Looking for a target band gap among crystals of space group Cm

Goal: among 12 crystals of space group Cm, find one whose band gap is 2.08 eV, allowing 0.10 eV either way. We run PBE0@PBE in GPAW 26.7.0 for one candidate at a time. The structures used here come from an earlier relaxation with PBE.

For each candidate the mean atomic mass is already available:

```
candidate     mean atomic mass (u)
Al2Ga2P3N                       38
MgSn4Se2S3                      75
Al3Ga2As2P3                     46
AlGaIn2N4                       48
Al4Ga4As5PN2                    51
CaZn5O6                         39
Zn3Te2S                         81
In2SiGeO7                       40
Al3Ga3P5N                       38
Al5InAs3P3                      47
AlGa4SbP4                       55
YAl3N4                          28
```

To choose among the candidates, we lean on earlier results for crystals of space group Cm. In those, a higher mean atomic mass mostly came with a smaller band gap. Our first calculation is for Al2Ga2P3N. The result is 2.42 eV. Too high, so the next candidate should have a higher mean atomic mass. We take In2SiGeO7 (40 u) and get 4.77 eV. The result for In2SiGeO7 went the wrong way, so the mean atomic mass alone does not decide it. We continue with the search. To bring the value down, we choose a crystal with a higher mean atomic mass, namely MgSn4Se2S3 (75 u). The result is 1.01 eV. Too low, so the next candidate should have a lower mean atomic mass. We take AlGa4SbP4 (55 u) and get 2.02 eV. The result falls inside the tolerance, so this crystal is the one we were after.